Among 10 crystals that contain calcium, one with a formation energy of -3.327 eV/atom ± 0.100 eV/atom is sought. Each candidate is calculated in turn, using r2SCAN in the unnamed plane-wave code. The table below lists the mean nearest-neighbour distance of every candidate, taken from earlier calculations.

| candidate | mean nearest-neighbour distance (Å) |
|---|---|
| BaCaHfTiO6 (F-43m) | 2.15 |
| CaPd4O8 (R-3m) | 2.06 |
| Ca2TiSiO6 (Fm-3m) | 1.96 |
| BaCa3Ti4O12 (Im-3m) | 2.10 |
| Ca3GeP (Pm-3m) | 2.91 |
| CaYMg4 (F-43m) | 3.22 |
| CaF2 (Pnma) | 2.31 |
| Ca2LiOsO6 (Fm-3m) | 2.04 |
| CaHgBiF (P4/nmm) | 2.73 |
| CaPb2 (Pnma) | 3.21 |

Earlier results for crystals that contain calcium show that those with a larger mean nearest-neighbour distance mostly have a higher formation energy. This guides the choice of candidates.

The search begins with Ca3GeP, which gives -0.685 eV/atom. A candidate with a smaller mean nearest-neighbour distance should bring the value down. The next one is Ca2LiOsO6, whose mean nearest-neighbour distance is 2.04 Å, and it gives -2.142 eV/atom. Too high. Next is Ca2TiSiO6, with the smaller mean nearest-neighbour distance of 1.96 Å, giving -3.282 eV/atom. With a target of -3.327 eV/atom, this crystal meets the criterion, and no further crystals are needed.